Among 11 crystals of three elements, the one with a longitudinal speed of sound of 4.03 km/s, within 0.10 km/s, was sought. The longitudinal speed of sound was calculated for one candidate at a time with PBEsol in the unnamed plane-wave code.

The candidates are listed below together with their known mean atomic mass.

| candidate | structure | mean atomic mass (u) |
|---|---|---|
| SrPb2F6 | P-3m1 | 68.4 |
| Ti2WSi2 | P4/mbm | 67.1 |
| SnSiO4 | F-43m | 35.1 |
| Al2CoRu | Heusler | 53.5 |
| AlRu2Mo3 | P4/mmm | 86.2 |
| Ca3MgSe4 | Imm2 | 57.6 |
| Sn2TeSe | R-3m | 111.0 |
| Al4RhRu3 | Im-3m | 64.3 |
| VWC2 | Pmm2 | 64.7 |
| MgPbO3 | R3c | 55.9 |
| Si8GeSn | P1 | 41.6 |

Earlier results for crystals of three elements show that those with a higher mean atomic mass mostly have a lower longitudinal speed of sound. This relation was used to guide the choice of candidates.

First, MgPbO3 was calculated, yielding a longitudinal speed of sound of 5.33 km/s.

Too high a result led to the choice of a crystal with a higher mean atomic mass, namely SrPb2F6 (68.4 u), which yielded 4.03 km/s.

This crystal is thus the one that was looked for, and no further candidates were calculated.